A target band gap among crystals that contain aluminium

We seek, among 14 crystals that contain aluminium, a crystal whose band gap is 1.9 eV, to within 0.2 eV. Candidates are calculated one after another with r2SCAN in VASP 6.6.1.

The table below lists the mean nearest-neighbour distance of each candidate, as known from earlier calculations.

```
candidate     structure  mean nearest-neighbour distance (Å)
La3AlO6            Amm2                                2.110
Al3GaRu2             C2                                2.564
AlCuPt2          P4/mmm                                2.643
AlAg2BSe4           I-4                                2.265
AlAg2            I4/mmm                                2.728
Al2O3              Ia-3                                1.857
Al2O3              C2/m                                1.785
Y2AlInO6             R3                                2.009
Sr2AlGaGe2         Pmm2                                2.784
Al2GaInSb4        I-42m                                2.684
ScMn2AlC         P4/mmm                                2.259
La2LuAlO6        P4/mmm                                2.102
Al2Ni2Cu3Pt3         Pm                                2.545
AlW2Mo3              Pm                                2.698
```

Among crystals that contain aluminium, a larger mean nearest-neighbour distance has in earlier results mostly gone together with a smaller band gap. The search draws on this tendency.

We begin with Al2GaInSb4, which gives 0.9 eV.

This is too low, so a crystal with a smaller mean nearest-neighbour distance comes next. It is Al2Ni2Cu3Pt3, with a mean nearest-neighbour distance of 2.545 Å, and it gives 0.0 eV.

Against the rule of thumb, Al2Ni2Cu3Pt3 lies further from the target than before. The mean nearest-neighbour distance is therefore not the only influence. The search goes on. The next candidate, AlAg2BSe4, has a smaller mean nearest-neighbour distance of 2.265 Å, since the last result was too low. It gives 1.8 eV.

The tolerance is satisfied. The search ends with this crystal.